# Finding the strain along [001] under uniaxial stress that gives GeSnO4 (I-4m2) a target volume per atom

Runs with r2SCAN in VASP are used to find the strain along [001] under uniaxial stress at which the volume per atom of GeSnO4 (I-4m2) equals 12.151 Å³ within 0.008 Å³. Calculations are available only at the following settings: -1.2, 0, +1.2 and +2.4 %.

The search begins at 0 %, with a result of 12.048 Å³. The value so far is too low. Since stretching a crystal usually gives it more volume, the next run moves to +1.2 %, which gives 12.099 Å³.

From the last two runs, a linear estimate gives about +2.4 %. The closest available setting, +2.4 %, yields 12.147 Å³. This lies within the tolerance of the target, so the search ends after three runs.